Using SIESTA with LDA, we calculate the electron affinity of 12 films that contain oxygen, one at a time, until one reaches 1.60 eV within 0.20 eV. Structural relaxation was done separately, with PBE. From earlier calculations, the candidates have the following values of band gap.

| candidate | crystal structure | film | band gap (eV) |
|---|---|---|---|
| ZnSnO3(11-20) | R3c | 8.0 Å | 0.82 |
| TaNbO5(010) | P2_1/m | 5.8 Å | 2.13 |
| Cs3ClO(010) | Pnma | 6.7 Å | 1.35 |
| SnO2(100) | P4_2/nmc | 14.4 Å | 0.22 |
| KCaCO3F(11-20) | P-6m2 | 5.2 Å | 4.18 |
| ScAsO4(110) | I4_1/amd | 4.8 Å | 2.98 |
| YNbO4(001) | P2/c | 5.3 Å | 3.97 |
| HfGeO4(001) | I4_1/a | 10.6 Å | 3.43 |
| ZnGeO3(11-20) | R-3 | 10.1 Å | 1.61 |
| LiTaO3(11-20) | R3c | 10.4 Å | 3.27 |
| HfAl2PbO6(11-20) | P-3m1 | 5.2 Å | 1.99 |
| Ag2SO4(001) | Fddd | 15.3 Å | 1.15 |

We are guided by a trend from earlier results for films that contain oxygen: a larger band gap mostly comes with a smaller electron affinity.

1. TaNbO5(010) comes first, and its electron affinity is 4.18 eV.
2. The value is above the target. The next candidate should have a larger band gap. YNbO4(001) has 3.97 eV, and it gives 3.46 eV.
3. The result is above the target. Next is KCaCO3F(11-20), with a larger band gap of 4.18 eV, giving 1.53 eV.

With this result the crystal meets the target of 1.60 eV, and we stop after three runs.